# Search over biaxial strain in the (0001) plane for the wanted phonon-limited electron mobility at 300 K in the strained plane of Zn2TeS (R3m)

The question for Zn2TeS (R3m) is at which biaxial strain in the (0001) plane its phonon-limited electron mobility at 300 K in the strained plane reaches 433.1 cm²/(V s), within 3.0 cm²/(V s). We are answering it with PBEsol calculations in Quantum ESPRESSO. Mobilities combine HSE06 bands (VASP) with GGA electron–phonon couplings (Quantum ESPRESSO). We can carry out the calculations at 0, +0.75, +1.5 and +2.25 %, and at no other settings.

The first run, at 0 %, gives 478.6 cm²/(V s).

A value that is too high from the very end of the range narrows things down to one side. Our next run therefore used +1.5 %, and it returned 431.2 cm²/(V s).

With 431.2 cm²/(V s) at +1.5 %, the target of 433.1 cm²/(V s) is met, and we stop there after two runs.